To identify which of 15 films with (10-11) faces has a surface energy of 0.87 J/m² within 0.10 J/m², we calculate the candidates one at a time with PET-OMat-S in UPET 0.3.1.

We collect the mean nearest-neighbour distance of the candidates, taken from earlier calculations, in the following table.

```
candidate           crystal structure    film  mean nearest-neighbour distance (Å)
NaHg2(10-11)                   P6/mmm  10.7 Å                                3.118
Ag6Au7(10-11)                    R-3m   9.3 Å                                2.799
Mo2N(10-11)                      R-3m   4.9 Å                                2.050
K3P(10-11)                   P6_3/mmc   8.9 Å                                3.325
Ir3W(10-11)                  P6_3/mmc  12.9 Å                                2.671
FeSn(10-11)                    P6/mmm   8.4 Å                                2.575
Cu3Pd2(10-11)                    R-3m   9.3 Å                                2.525
GeBi2Te2Se2(10-11)               R-3m  10.7 Å                                2.788
Mn4Cu(10-11)                     R-3m   4.2 Å                                2.306
SrZn2Sb2(10-11)                 P-3m1  10.4 Å                                2.811
Co6MoSi6(10-11)                P6/mmm   7.3 Å                                2.322
AgAu(10-11)                      R-3m   7.5 Å                                2.872
Hf2SeN2(10-11)                  P-3m1   5.6 Å                                2.166
IrRu(10-11)                      R-3m   7.0 Å                                2.618
Fe4Co(10-11)                     R-3m   4.2 Å                                2.115
```

For films with (10-11) faces, earlier results link a larger mean nearest-neighbour distance to a lower surface energy in most cases, which directs the search.

For FeSn(10-11), the first candidate, we obtain a surface energy of 1.28 J/m². Since the result is too high, the next candidate has a larger mean nearest-neighbour distance. For Ir3W(10-11) (2.671 Å), we obtain 3.12 J/m². The result for Ir3W(10-11) moves away from the target, against the rule of thumb, so mean nearest-neighbour distance alone does not determine the outcome. We continue the search. Being above the target, this points to a crystal with a larger mean nearest-neighbour distance, and K3P(10-11), at 3.325 Å, yields 0.22 J/m². A linear estimate from the last two points suggests a mean nearest-neighbour distance near 3.178 Å. The closest remaining candidate is NaHg2(10-11), at 3.118 Å, giving 0.24 J/m². Since the result is too low, the next candidate has a smaller mean nearest-neighbour distance. For AgAu(10-11) (2.872 Å), we obtain 0.80 J/m². With this result, the search finds the crystal that matches the target of 0.87 J/m².